### Finding the biaxial strain in the (001) plane at which InBi3Se3S3 (R3m) reaches a target effective hole mass

The aim of this numerical experiment is to find the biaxial strain in the (001) plane at which the effective hole mass of InBi3Se3S3 (R3m) reaches 0.629 mₑ, within 0.006 mₑ, using PBE+D3(BJ) calculations in Quantum ESPRESSO. Within the present set of calculations, the setting can take only the values -2, -1, 0, +1 and +2 %, and values in between are not accessible.

At 0 %, the starting point of the search, the result is 0.596 mₑ. This value is too low, and since a single run does not show which way to go, a second run is made at −2 %. It gives 0.567 mₑ. The linear estimate from the last two runs places the target at roughly +2.3 %, so the next run is made at +2 %, the nearest setting available. It gives 0.687 mₑ.

The target lies between the results at 0 % and +2 %, so the next run is made at +1 %, between these two settings. It gives 0.628 mₑ. This lies within the tolerance around the target of 0.629 mₑ, so the search ends here after four runs. If the runs are interpolated, the setting at which the value is exactly 0.629 mₑ comes to about +1.02 %.